Adjusting the density of InP (zinc blende) by biaxial strain in the (001) plane

The question for InP (zinc blende) is at which biaxial strain in the (001) plane its density reaches 4.50 g/cm³, within 0.01 g/cm³. We answer it with GFN1-xTB calculations in tblite. Runs exist for -1.2, 0, +1.2 and +2.4 % and for no other settings, so the question has to be answered on this grid.

We start at 0 % and obtain 4.54 g/cm³. As stretching a crystal usually lowers its density, and the present value is too high, the search moves towards +1.2 %. With this setting we obtain 4.50 g/cm³. The result therefore meets the target of 4.50 g/cm³ within the tolerance, and we end the search.